### Screening of crystals that contain zinc for a target formation energy

This section searches 15 crystals that contain zinc for one with a formation energy of -1.8624 eV/atom to within 0.0600 eV/atom, calculating the formation energy of each candidate in turn with MACE-MPA-0 in MACE. Table: volume per atom of the candidates, from earlier calculations.

```
candidate,structure,volume per atom (Å³)
MgZn3Sn2O8,Pm,12.016
Mg3Zn4CdO8,P3m1,12.798
Zn6Se5S,C2/m,18.793
MnZnCd2S4,Cm,23.605
Zn3Cd5S8,Cm,23.826
YZnAlPd,F-43m,18.424
Zn4SeS3,Cm,21.057
ZnGeO2,P4/nmm,14.844
ZnCdSn4O10,Amm2,14.099
Zn2GeO3,P3m1,13.940
Zn2FeRu3Pb2,I4mm,16.347
ZnHg2Te3,Imm2,34.468
ZnCdHgTe3,Imm2,34.423
MgZnCdO3,Imm2,13.710
Zn3CdSn2O8,Imm2,12.739
```

The selection uses a trend seen in earlier results for crystals that contain zinc: a larger volume per atom mostly comes with a higher formation energy.

Run 1: Zn2FeRu3Pb2, formation energy 0.3468 eV/atom.

Too high. Moving to a smaller volume per atom, MgZn3Sn2O8 (12.016 Å³) is calculated next and gives -1.8237 eV/atom.

With a deviation from -1.8624 eV/atom inside the tolerance, this crystal is the one sought.